The formation energy of 15 crystals that contain lithium is calculated one candidate at a time, with PBEsol in VASP, until one comes within 0.08 eV/atom of -1.36 eV/atom. The candidates and their volumes per atom, taken from earlier calculations, are as follows.

| candidate | structure | volume per atom (Å³) |
|---|---|---|
| Li2H4BrClO2 | P2_1/m | 11.5 |
| Li4ZrO4 | Cmcm | 10.6 |
| Li2NbBiO6 | C2/m | 12.8 |
| Li4Zn4SbP3 | P-43m | 16.6 |
| KLiNb2S6 | R32 | 20.5 |
| Li2GaAu | F-43m | 14.5 |
| LiWO3 | R-3c | 10.5 |
| LiCuAgS2 | I-4m2 | 15.6 |
| CsLiMoS4 | F-43m | 39.5 |
| LiTaO3 | R3c | 10.5 |
| LiO | P4_2/mmc | 10.4 |
| LiZr2BiSe6 | Pmm2 | 28.5 |
| Li8S3O | Pm-3m | 13.3 |
| Li8WO6 | R-3 | 8.5 |
| LiNbSe3 | R-3c | 22.0 |

The choice was guided by a trend found in earlier results for crystals that contain lithium: where the volume per atom is larger, the formation energy is mostly higher as well. The first calculation, for LiCuAgS2, yields a formation energy of -0.27 eV/atom. The result lies above the target, so Li8WO6, whose volume per atom is smaller at 8.5 Å³, is calculated next. It yields -1.88 eV/atom. From the last two results, a linear estimate gives a volume per atom of roughly 10.8 Å³. The nearest remaining candidate, Li4ZrO4, has 10.6 Å³ and gives -2.47 eV/atom. Contrary to the rule of thumb, Li4ZrO4 gives a value further from the target. The volume per atom is therefore not the sole factor, and the search goes on. To raise the result, a candidate with a larger volume per atom is selected: Li2GaAu (14.5 Å³), giving -0.52 eV/atom. A linear estimate based on the two most recent results suggests a volume per atom near 12.8 Å³. Calculated next is Li2NbBiO6, the nearest remaining at 12.8 Å³, giving -1.93 eV/atom. Since the result is too low, Li8S3O is chosen next for its larger volume per atom of 13.3 Å³. Its calculated value is -1.41 eV/atom. With a value of -1.41 eV/atom, Li8S3O meets the target of -1.36 eV/atom. The search required six runs.